The aim here is to find the biaxial strain in the (001) plane at which GaAs (zinc blende) has a bulk modulus of 59.70 GPa, within 0.70 GPa, using PBEsol calculations in Quantum ESPRESSO. No intermediate settings are available, as runs are limited to 0, +1.5, +3 and +4.5 %.

The search begins with a run at +4.5 %. The result is 55.80 GPa.

With the first run at the limit of the range giving too low a value, the remaining settings all lie on one side of it. Of these, +1.5 % is taken next. The result is 64.80 GPa.

The last two runs, joined by a straight line, point to about +3.2 %. Running at the nearest available setting, +3 %, gives 59.75 GPa.

That is within the tolerance of the target value, and no further runs are needed.